We seek the biaxial strain in the (100) plane at which SiO2 (rutile) has a volume per atom of 7.67 Å³, within 0.01 Å³. The answer comes from PET-OMAD-S+D3(BJ) calculations in UPET. The available settings are -1, -0.5, 0, +0.5 and +1 %. No others can be used.

We start at 0 %. The result is 7.76 Å³. A value that is too high calls for a change of setting. Since stretching a crystal usually gives it more volume, the change went toward −1 %. This gave 7.67 Å³. This matches the target within the tolerance, so the search ends after two runs.